### Finding the biaxial strain in the (100) plane that gives SiGeN2O (P2_1) the wanted minimum direct gap

The question is at which biaxial strain in the (100) plane the minimum direct gap of SiGeN2O (P2_1) reaches 4.81 eV, within 0.02 eV. I answered it with HSEsol calculations in VASP. Before these calculations, the structures had been relaxed with PBE, which is another method. For reference, the setup only allows runs at 0, +0.75, +1.5 and +2.25 %.

Starting at 0 %, the result is 5.17 eV.
That first value was too high, and because it came from the setting at the edge of the range, there's just one direction left to try. +0.75 % came next and gave 5.07 eV.
Drawing a straight line through the last two results puts the target at roughly +2.70 %. The closest available setting, +2.25 %, gives 4.82 eV.
That sits within the tolerance of the target, so no further runs are needed. Total: three runs.